## Searching among crystals with the Heusler structure for a crystal with a prescribed maximum zone-centre phonon frequency without LO shift

Which of 9 crystals with the Heusler structure has a maximum zone-centre phonon frequency without LO shift of 165.63 cm⁻¹, to within 6.00 cm⁻¹? To answer this, the maximum zone-centre phonon frequency without LO shift is calculated candidate by candidate with SevenNet-0, using SevenNet 0.13.0.

The following table lists the volume per atom of each candidate, as known from earlier calculations.

| candidate | volume per atom (Å³) |
|---|---|
| Mo2SiGe | 14.833 |
| NbAlFe2 | 12.996 |
| ZrTiNi2 | 15.157 |
| TiAlNi2 | 12.770 |
| RbTl2Bi | 35.424 |
| KTl2Bi | 34.067 |
| Ni2AuSn | 14.940 |
| Fe2ReSi | 11.539 |
| TiNbRu2 | 15.437 |

Among crystals with the Heusler structure, a larger volume per atom has in earlier results mostly gone together with a lower maximum zone-centre phonon frequency without LO shift. The search uses this to decide which candidate to try.

1. The calculation for NbAlFe2, the first candidate, yields 304.46 cm⁻¹.
2. This is too high, so the next candidate should have a larger volume per atom. We choose RbTl2Bi, whose volume per atom is 35.424 Å³, and obtain 75.03 cm⁻¹.
3. Because the last result is too low, we move to TiNbRu2, whose volume per atom of 15.437 Å³ is smaller. The calculation yields 166.23 cm⁻¹.

Since the value falls inside the tolerance, the search ends here with this crystal as the one sought.